Target: a minimum direct gap of 6.691 eV within 0.200 eV, among 15 crystals of three elements. Each candidate is calculated in turn with B3LYP in VASP 6.6.1. Crystal structures relaxed with r2SCAN before these calculations. Candidates and their known mean atomic mass:

| candidate | mean atomic mass (u) |
|---|---|
| Zn3CdO4 (P-4m2) | 46.6 |
| GeSnO4 (P2/c) | 42.6 |
| SnSiO4 (P2_1) | 35.1 |
| Nb2MoO8 (Cmm2) | 37.3 |
| KTcS4 (I4_1/a) | 44.1 |
| Si3GeO8 (Pmmm) | 23.7 |
| NaCoO2 (R-3m) | 28.5 |
| Ge8Se5S3 (C2/m) | 67.0 |
| Zn2TeS (Cm) | 72.6 |
| Sc2Si2O7 (C2/m) | 23.5 |
| Ta2MoO8 (Cmm2) | 53.3 |
| TiSiC2 (Pmc2_1) | 25.0 |
| V2ZnO6 (C2/m) | 29.3 |
| K5CuS3 (P-62m) | 39.5 |
| SrSnO3 (cubic perovskite) | 50.9 |

For crystals of three elements, earlier results link a higher mean atomic mass mostly to a smaller minimum direct gap. The choice of candidates follows this.

SrSnO3 first. Its minimum direct gap comes out as 4.195 eV.

Since the result falls short, the next pick has a lower mean atomic mass: V2ZnO6 at 29.3 u, yielding 3.993 eV.

For V2ZnO6 the value went the wrong way, so mean atomic mass is not the only factor. Continuing. Since the target is undershot, the next candidate is Sc2Si2O7, whose mean atomic mass is lower at 23.5 u, and it returns 6.728 eV.

Match found after three runs: this crystal meets 6.691 eV within tolerance.